Among 12 crystals that contain nitrogen, we look for an elastic constant C44 of 19.2 GPa, allowing a tolerance of 4.0 GPa. The elastic constant C44 is computed with SevenNet-l3i5 in SevenNet 0.13.0, one candidate at a time.

Earlier calculations provide the formation energy for every candidate. These values are collected below.

```
candidate	structure	formation energy (eV/atom)
Ta2NbN3	R32	-1.164
Ta4VN5	I4/m	-0.980
ScIn5N6	R3	-0.222
InAlN2	P3m1	-0.580
ZrHfVN3	P3m1	-1.468
ZrVN2	P-3m1	-1.107
Nb4CN3	Pm-3m	-0.824
HfWN2	P-6m2	-0.787
TaW2N3	P-3m1	-0.263
GaInAsN	P3m1	-0.066
ZrMo3CN3	P3m1	-0.548
Cu2BrN	P-4m2	0.326
```

Among crystals that contain nitrogen, a higher formation energy has mostly gone together with a lower elastic constant C44 in earlier results, and the choice of candidates is guided by this. The first candidate is ZrHfVN3, with an elastic constant C44 of 113.3 GPa. With the result above the target, we continue with ZrMo3CN3, whose formation energy is higher at -0.548 eV/atom. It gives 94.5 GPa. This is too high, so a crystal with a higher formation energy comes next: GaInAsN, whose formation energy is -0.066 eV/atom. It gives 17.6 GPa. The search thus ends with this crystal, which meets the target within the tolerance.